**A crystal of the required effective electron mass among crystals that contain gallium**

The exercise asked which of 12 crystals that contain gallium had an effective electron mass of 0.32 mₑ, within 0.01 mₑ. The effective electron mass was calculated with LDA in GPAW 26.7.0, one candidate at a time. We took the crystal structures as previously relaxed with r2SCAN. Each candidate's band gap had been calculated earlier. The values were as follows.

| candidate | structure | band gap (eV) |
|---|---|---|
| Al3GaIn2Sb2As4 | Cm | 0.3 |
| Ga4CO4 | Cmc2_1 | 2.8 |
| Ga3InCd2S8 | C2 | 0.9 |
| Al5GaSbAs3P2 | Cm | 0.9 |
| Mg2GaCuSe4 | I-42m | 0.9 |
| Ga3InAsP3 | Cm | 0.8 |
| GaInTeSe | Ima2 | 0.4 |
| Al3Ga5C6 | Pm | 0.6 |
| LuAlGa2O6 | R3 | 3.1 |
| Al3Ga3SbAs3P2 | Cm | 0.7 |
| Al2GaCd3As3Se3 | Cm | 0.6 |
| AlGa2InO6 | R3 | 2.6 |

For crystals that contain gallium, earlier results indicated that a larger band gap mostly went with a larger effective electron mass. We used this to choose among the candidates. A first run was made for Al3GaIn2Sb2As4, giving 0.03 mₑ. Since the value was below the target, the search moved to a larger band gap with LuAlGa2O6, at 3.1 eV, which gave 0.32 mₑ. The result was within the tolerance of the target, which identified this crystal as the one sought.